Which of 12 films that contain silicon has an ionisation energy of 8.13 eV, within 0.10 eV? The ionisation energy is calculated with PBE in VASP, one candidate at a time.

Earlier calculations give the mean nearest-neighbour distance of each candidate:

```json
[
  {"candidate": "SnSiO4(001)", "crystal structure": "P2_1", "film": "9.4 Å", "mean nearest-neighbour distance (Å)": 1.7019},
  {"candidate": "K2PtSi2(11-20)", "crystal structure": "P-3m1", "film": "8.6 Å", "mean nearest-neighbour distance (Å)": 2.6648},
  {"candidate": "CdSiAs2(110)", "crystal structure": "I-42d", "film": "8.5 Å", "mean nearest-neighbour distance (Å)": 2.4301},
  {"candidate": "MgSiO3(100)", "crystal structure": "C2/m", "film": "15.6 Å", "mean nearest-neighbour distance (Å)": 1.7859},
  {"candidate": "SiO2(0001)", "crystal structure": "P3_221", "film": "11.0 Å", "mean nearest-neighbour distance (Å)": 1.6035},
  {"candidate": "ZnSiN2(100)", "crystal structure": "Pna2_1", "film": "5.3 Å", "mean nearest-neighbour distance (Å)": 1.7291},
  {"candidate": "TiSiO4(100)", "crystal structure": "Cmmm", "film": "12.6 Å", "mean nearest-neighbour distance (Å)": 1.7885},
  {"candidate": "HfSiO4(001)", "crystal structure": "I4_1/a", "film": "10.5 Å", "mean nearest-neighbour distance (Å)": 1.7415},
  {"candidate": "Y2Si3N4O3(100)", "crystal structure": "P-42_1m", "film": "3.8 Å", "mean nearest-neighbour distance (Å)": 1.7843},
  {"candidate": "Si5SnC6(10-10)", "crystal structure": "P31m", "film": "4.8 Å", "mean nearest-neighbour distance (Å)": 1.8291},
  {"candidate": "Si3GeO8(100)", "crystal structure": "Cmmm", "film": "9.1 Å", "mean nearest-neighbour distance (Å)": 1.7609},
  {"candidate": "Si2GeC(11-20)", "crystal structure": "P3m1", "film": "7.0 Å", "mean nearest-neighbour distance (Å)": 2.0522}
]
```

For films that contain silicon, earlier results link a larger mean nearest-neighbour distance mostly to a lower ionisation energy. The next candidate is picked accordingly.

1. For TiSiO4(100), tried first, the ionisation energy comes out at 7.57 eV.
2. Below the target, so a smaller mean nearest-neighbour distance is needed: ZnSiN2(100), at 1.7291 Å, gives 5.46 eV.
3. ZnSiN2(100) moves away from the target, so mean nearest-neighbour distance is not the only factor. Continuing. As the value falls short of the target, the next candidate should have a smaller mean nearest-neighbour distance. This is SiO2(0001), at 1.6035 Å, which gives 8.36 eV.
4. Linear estimate from the last two results: mean nearest-neighbour distance about 1.6135 Å. Closest remaining: SnSiO4(001) at 1.7019 Å, result 8.16 eV.

So this crystal is the one sought.